To identify which of 16 crystals of space group Pm has a Debye temperature of 169.88 K within 20.00 K, we calculate the candidates one at a time with PET-MAD-S 1.6 in UPET.

For every candidate, the mean atomic mass is already known and appears in the following table.

```
candidate	mean atomic mass (u)
Ti2PdPtSi4	64
Si3CN4	19
Nb4W3Mo	127
Ca4Cl5F3	33
NbV2CN2	39
HfSi2Ge2SnN8	44
Ag6AsPSe8	87
Pd3PtGe4	101
Cu6MoSnS8	53
Cd8Te3Se3S2	99
TiVW2C2	82
Si5SnN8	27
Bi4SeS3I4	127
Ba7CaPb16	180
K6Au2Si3Ge5	67
Ga4In2As5P	76
```

Earlier results for crystals of space group Pm show that those with a higher mean atomic mass mostly have a lower Debye temperature, and this trend guides the choice among the candidates. Starting with Ti2PdPtSi4, we find a Debye temperature of 326.43 K. This is too high, so we turn to a crystal with a higher mean atomic mass: Ag6AsPSe8, with 87 u, gives 167.41 K. This crystal is the one sought, and the search ends.